The aim is to find, among 12 crystals of space group P3m1, one with a minimum direct gap of 0.444 eV (tolerance 0.050 eV). Candidates are calculated one by one using PBEsol in CP2K 2026.2.

For each candidate, the volume per atom is already known from earlier calculations and is given here.

| candidate | volume per atom (Å³) |
|---|---|
| HfCdN2 | 13.4 |
| Si5Ge | 20.8 |
| SrAlSiH | 18.6 |
| AlBPN | 11.5 |
| Al2GaAs2P | 22.5 |
| SiSn | 27.9 |
| Al5GaAs6 | 23.4 |
| ScBiO3 | 13.6 |
| Al6SbAs3P2 | 23.6 |
| SrZrCO | 18.8 |
| SrZn2AsP | 21.1 |
| Al5GaP6 | 20.7 |

The choice was guided by earlier results for crystals of space group P3m1: where the volume per atom is larger, the minimum direct gap is mostly smaller. The search begins with SrAlSiH, whose minimum direct gap comes out at 1.409 eV. Too high. Moving to a larger volume per atom, the search takes SiSn, at 27.9 Å³, which returns 0.399 eV. This crystal is therefore the one sought, and the search ends here.